Finding a target maximum zone-centre phonon frequency without LO shift among crystals of space group Imm2

The aim was to find which of 16 crystals of space group Imm2 had a maximum zone-centre phonon frequency without LO shift of 677.4 cm⁻¹, within 20.0 cm⁻¹. The maximum zone-centre phonon frequency without LO shift was calculated for one candidate at a time with PET-OMAD-S in UPET.

The volume per atom of each candidate was known from earlier calculations and is listed below.

```
candidate    volume per atom (Å³)
NbMo                       16.328
Zn3Hg2SeS4                 22.075
HfTaMoC3                   11.057
GaIn2As2N                  21.373
Al5SbAs4                   24.021
GaIn4As5                   27.098
Ti3MoN2                    12.070
BaZrSi2Ge2                 21.631
In5SbAs4                   29.436
AlIn2Sb3                   32.586
Ga3As2P                    21.787
Mg2PbTe2Se                 34.828
Al2Ga3Sb4As                27.505
Al2InAsN2                  15.212
La2AlPtGe2                 22.792
Ga5SbAs4                   23.785
```

Candidates were chosen using a trend seen in earlier results for crystals of space group Imm2, where a larger volume per atom mostly came with a lower maximum zone-centre phonon frequency without LO shift.

The first calculation, for NbMo, gave a maximum zone-centre phonon frequency without LO shift of 255.3 cm⁻¹.

To raise the value, a smaller volume per atom was needed. HfTaMoC3, with a volume per atom of 11.057 Å³, came next and gave 673.0 cm⁻¹.

The value was within the tolerance, so this crystal was taken as the result of the search.